The aim was to find the share of Se replaced by S at which VCu3Se4 (P-43m) has a lattice parameter a of 5.4182 Å, to within 0.0080 Å, using MACE-MPA-0+D3(BJ) calculations in MACE 0.3.16. The available runs are restricted to 0, 25, 50, 75 and 100 %, and intermediate settings were not computed.

We started at 75 %, which gives 5.3634 Å.
This is too low, and since one run does not show which way to go, we made a second run at 25 %, which gives 5.4447 Å.
From a straight line through the two latest points, the target should lie at about 41 %. The closest setting, 50 %, gives 5.4024 Å.
The search ends without a match. The settings 25 % and 50 % are neighbours, and the target of 5.4182 Å falls between their results, yet both miss the tolerance. The closest result, 5.4024 Å, comes from 50 %. Interpolating linearly between the two suggests about 41 %.

Taken together, the runs described above are shown in the table below in the sequence in which they were done.

<table>
<tr><th>share replaced (%)</th><th>a (Å)</th></tr>
<tr><td>75</td><td>5.3634</td></tr>
<tr><td>25</td><td>5.4447</td></tr>
<tr><td>50</td><td>5.4024</td></tr>
</table>